The minimum direct gap of crystals that contain lead compared with a target value

Which of 10 crystals that contain lead has a minimum direct gap of 0.94 eV, within 0.07 eV? The minimum direct gap is calculated for one candidate at a time, with LDA in Elk. Prior to these calculations, all structures were relaxed with rev-vdW-DF2.

Below, the mean atomic mass, already known for every candidate, is listed.

\begin{tabular}{lrr}
\hline
candidate & structure & mean atomic mass (u) \\
\hline
SnPbF4 & P4/nmm & 67.0 \\
Pb2SeS & P4/nmm & 131.4 \\
HgPbSe2 & P3m1 & 141.4 \\
PbO & Pbcm & 111.6 \\
CdPbSe2 & P3m1 & 119.4 \\
ZnPbSe2 & P3m1 & 107.6 \\
Pb4TeSe3 & P4mm & 149.2 \\
Ag2PbSbI & P3m1 & 134.3 \\
PbSe & Cmcm & 143.1 \\
PbO & Cmce & 111.6 \\
\hline
\end{tabular}

A trend known from earlier results for crystals that contain lead was used: a higher mean atomic mass mostly goes with a smaller minimum direct gap.

1. The first candidate is Pb2SeS, and its minimum direct gap comes out as 0.24 eV.
2. A crystal with a lower mean atomic mass is required, as the last value is too low. PbO (Pbcm), whose mean atomic mass is 111.6 u, yields 2.14 eV.
3. A straight line through the last two results puts the target at a mean atomic mass of about 124.1 u. Of the remaining candidates, CdPbSe2 comes closest (119.4 u), and it gives 0.96 eV.

The target 0.94 eV is thereby met, so this crystal was taken as the one looked for.